## A target band gap among crystals of space group R-3m

This search covers 8 crystals of space group R-3m. The target is a band gap of 2.3 eV, within 0.1 eV. r2SCAN calculations in GPAW are run for one candidate at a time.

The table below lists the mean atomic mass of each candidate, which is already known.

```
candidate   mean atomic mass (u)
TiW                       115.85
CsPt2Se3                  126.66
PtSnO2                     86.45
K4HgP2                     59.85
KN3                        20.28
Zr3N2                      60.34
HfSnO4                     60.20
Sc3AlCd2O8                 36.76
```

For crystals of space group R-3m, earlier results link the mean atomic mass and the band gap. Where the mean atomic mass is higher, the band gap is mostly smaller. This guides the selection.

The first candidate is Zr3N2. Its band gap comes out as 0.0 eV.

The target is higher than this result. A candidate with a lower mean atomic mass is therefore chosen. KN3, at 20.28 u, gives 4.7 eV.

The target is estimated at a mean atomic mass of about 40.74 u by a straight line through the last two points, and Sc3AlCd2O8, with 36.76 u, is the closest remaining choice. It gives 3.0 eV.

This is too high. A crystal with a higher mean atomic mass is next: K4HgP2, with 59.85 u. It gives 1.3 eV.

The search ends here without a match. The results so far and the search rule place the wanted crystal at a mean atomic mass between 36.76 u and 59.85 u. None of the untried candidates has a mean atomic mass in that range. The closest result was that of Sc3AlCd2O8, at 3.0 eV.